We looked for the biaxial strain in the (0001) plane that brings the minimum direct gap of GaInP2 (P3m1) to 1.169 eV, with a tolerance of 0.020 eV, using G0W0@LDA in ABINIT. All crystal structures come from an earlier relaxation with PBE. Our choice was restricted to the settings we could actually run, which were -1.6, -0.8, 0, +0.8 and +1.6 %.

The run at -0.8 % comes out at 1.115 eV. Since this is too low and we do not yet know which way the value changes, we also ran -1.6 %, which gives 1.176 eV. This is close enough to 1.169 eV, and we are done after two runs. If we interpolate between our runs, the value would be exactly 1.169 eV at roughly -1.508 %.